This search looks for a band gap of 2.112 eV, within 0.100 eV, among 13 crystals of three elements. Each candidate is calculated in turn with MS0 in VASP 6.6.1.

Earlier calculations give the mean nearest-neighbour distance of each candidate, as listed below.

```
candidate  structure  mean nearest-neighbour distance (Å)
Mg3Zn2O5        R-3m                                 2.11
Nb6As5P        P-62m                                 2.58
WMoO6           P4/n                                 1.81
LaPt2Si2      I4/mmm                                 2.61
In3AsP2         Imm2                                 2.58
TiGeO4         I-4m2                                 1.89
Si2N2O        Cmc2_1                                 1.66
NaNbO3          P4mm                                 2.01
CaCuSb      P6_3/mmc                                 2.79
AgGaS2         I-42d                                 2.36
Ba2AuSb      Heusler                                 3.57
Mg3Cd2O5        R-3m                                 2.17
LaZrN2          R-3m                                 2.37
```

In earlier results for crystals of three elements, a larger mean nearest-neighbour distance usually accompanies a smaller band gap. Candidates are chosen with this in mind.

LaPt2Si2 is calculated first. The result is 0.000 eV. The value lies below the target, so we move to a smaller mean nearest-neighbour distance. NaNbO3 has 2.01 Å and gives 2.151 eV. The search is complete after two runs, as this crystal meets the target within the tolerance.